Looking through crystals that contain tungsten for the required longitudinal speed of sound

Among 12 crystals that contain tungsten, I am looking for one with a longitudinal speed of sound of 4.920 km/s, within 0.100 km/s. I calculate the longitudinal speed of sound one candidate at a time with r2SCAN in the unnamed plane-wave code.

Here are the known values of the volume per atom for the candidates, taken from earlier calculations.

| candidate | structure | volume per atom (Å³) |
|---|---|---|
| WN2 | P-6m2 | 9.5 |
| TaAl5CuW | P4/mmm | 14.9 |
| WGe2 | P6_222 | 15.1 |
| TiAlRuW | F-43m | 15.0 |
| Re2W3 | R-3m | 15.5 |
| Rb2WCl6 | Fm-3m | 27.6 |
| Ta3Ru2W | P4/mmm | 16.1 |
| Al5CuWMo | P4/mmm | 14.5 |
| TaWGe | P3m1 | 17.3 |
| W5Mo3 | R32 | 16.0 |
| TaVRuW | F-43m | 15.0 |
| TaW2 | I4/mmm | 16.5 |

I used a trend from earlier results for crystals that contain tungsten. Those with a larger volume per atom mostly have a lower longitudinal speed of sound.

1. First I calculated TaAl5CuW, and the longitudinal speed of sound is 6.088 km/s.
2. Above target, so the next candidate is TaWGe, with a larger volume per atom of 17.3 Å³. It gives 4.378 km/s.
3. From a linear estimate over the last two runs, the volume per atom should be about 16.5 Å³. The closest remaining candidate is TaW2 at 16.5 Å³, which gives 4.907 km/s.

This crystal is the one that matches the target of 4.920 km/s, so the search is complete.